Searching crystals with the half-Heusler structure for a given minimum optical phonon frequency

Using r2SCAN in VASP, we go through 14 crystals with the half-Heusler structure one at a time, looking for a minimum optical phonon frequency of 121.84 cm⁻¹ within 5.00 cm⁻¹.

We start from known values. Earlier calculations give the following mean nearest-neighbour distances:

```
candidate	mean nearest-neighbour distance (Å)
NbRhPb	2.7077
ZrPdSn	2.7546
NiMoSi	2.4148
YAlAu	2.8490
TiPtGe	2.5760
YPdBi	2.8973
MgAgSb	2.8176
CaHgBi	3.1301
MgPtSb	2.7226
PtRhSi	2.4353
ThPdSn	2.9365
MnPtAs	2.5952
MgHgSb	2.9662
KNaSe	3.1615
```

The choice is guided by earlier results for crystals with the half-Heusler structure, in which those with a larger mean nearest-neighbour distance mostly have a lower minimum optical phonon frequency.

We begin with MgHgSb, which gives 86.20 cm⁻¹. The value is too low. Going to a smaller mean nearest-neighbour distance, the next candidate is ZrPdSn at 2.7546 Å, giving 173.32 cm⁻¹. Going by a straight line through the last two points, a mean nearest-neighbour distance of about 2.8796 Å should hit the target. The nearest candidate left is YPdBi (2.8973 Å), giving 126.42 cm⁻¹. That matches 121.84 cm⁻¹ within the tolerance, so this crystal is our answer.